## Which pressure brings TiNbO4 (P-4m2) to the desired lattice parameter a

I looked for the pressure at which TiNbO4 (P-4m2) has a lattice parameter a of 3.4403 Å, allowing 0.0010 Å either way, using PBEsol in Quantum ESPRESSO 7.5. Only the settings 0, 1.5, 3 and 6 GPa can be run, and no values in between.

The first run, at 0 GPa, gave 3.4488 Å. It is known that pressure usually shortens the lattice parameters. As the value was too high, the next run used 3 GPa, and the result was 3.4368 Å.

On a straight line through the two latest runs, the target falls at about 2.1 GPa. The run at 1.5 GPa, the closest available, gave 3.4428 Å. The search ends without a suitable setting. Between the neighbouring settings 1.5 GPa and 3 GPa, the results enclose 3.4403 Å, yet both fall outside the tolerance. The nearest is 1.5 GPa, at 3.4428 Å, and linear interpolation places the target at roughly 2.1 GPa.